Our goal is a crystal with a band gap of 4.0 eV, allowing 0.2 eV either way. There are 9 crystals that contain aluminium to choose from, and each calculation, done with r2SCAN in VASP, covers one of them. Before these calculations, the crystal structures had been relaxed with PBE.

For every candidate the mean atomic mass is already known. Here it is:

```
candidate	mean atomic mass (u)
AlCoNiPt (P4mm)	84.92
AlGa6Sb7 (R3m)	92.69
GaAl3N4 (P6_3mc)	25.84
AlGaHg2O4 (P-3m1)	70.24
Sc2AlBiO6 (R3)	42.19
ScAl2N3 (Cm)	23.49
AlTlH4 (P4/mmm)	39.23
Li2Al3AgO6 (C2/m)	24.89
AlCu (C2/m)	45.26
```

For crystals that contain aluminium, earlier results show the mean atomic mass and the band gap mostly moving in opposite directions, so a higher mean atomic mass suggests a smaller band gap. That guides our choice.

The first candidate is AlGa6Sb7. Its band gap comes out as 0.2 eV. Since the result is too low, AlTlH4 comes next. Its mean atomic mass of 39.23 u is lower. The calculation gives 0.4 eV. This is too low, so a crystal with a lower mean atomic mass is chosen next: Li2Al3AgO6, with a mean atomic mass of 24.89 u. It gives 3.0 eV. Being below the target, the result points to a lower mean atomic mass. For ScAl2N3 (mean atomic mass 23.49 u), the calculation gave 4.0 eV. The result is close enough, so the search can stop here with this crystal.